# Crystals of space group I-42d with a specified maximum zone-centre phonon frequency without LO shift

Problem: which of 12 crystals of space group I-42d has a maximum zone-centre phonon frequency without LO shift of 201.89 cm⁻¹ within 20.00 cm⁻¹? The maximum zone-centre phonon frequency without LO shift is calculated one candidate at a time with PET-OMat-S+D3(BJ) in UPET.

For each candidate, the volume per atom is available from earlier calculations. The values are these:

| candidate | volume per atom (Å³) |
|---|---|
| In2GeTe | 32.877 |
| SiSe2 | 25.232 |
| SiS2 | 21.341 |
| Ti2GaPt2Sb | 18.433 |
| CdSiAs2 | 23.838 |
| LiInS2 | 22.139 |
| Zn2TeSe | 25.321 |
| GaCuSe2 | 21.712 |
| CdPbAs2 | 29.902 |
| LiBS2 | 14.241 |
| AgBS2 | 15.725 |
| ZnPbP2 | 23.590 |

For crystals of space group I-42d, earlier results indicate that the maximum zone-centre phonon frequency without LO shift is mostly lower where the volume per atom is larger. The search uses this as a guide.

Run 1: LiBS2, 697.32 cm⁻¹. The result exceeds the target. The next candidate has a larger volume per atom: CdPbAs2 (29.902 Å³), giving 198.56 cm⁻¹. This crystal is the one sought, and the search ends after two runs.